Searching over the biaxial strain in the (001) plane for a wanted volume per atom of Si5GeN8 (Pm)

At which biaxial strain in the (001) plane does the volume per atom of Si5GeN8 (Pm) reach 10.850 Å³? We allow a tolerance of 0.020 Å³ and find the answer with SevenNet-l3i5+D3(BJ) calculations in SevenNet 0.13.0. It helps to know from the start that runs are possible only at -1.5, -0.75, 0, +0.75 and +1.5 % and at no setting in between.

The first run, at 0 %, gives 10.746 Å³. The value so far is too low. We know that stretching a crystal usually gives it more volume, so the next setting should lie on the side this points to. We try +0.75 %, which gives 10.845 Å³. This meets the target: at +0.75 %, the value is 10.845 Å³, close enough to 10.850 Å³. That took two runs.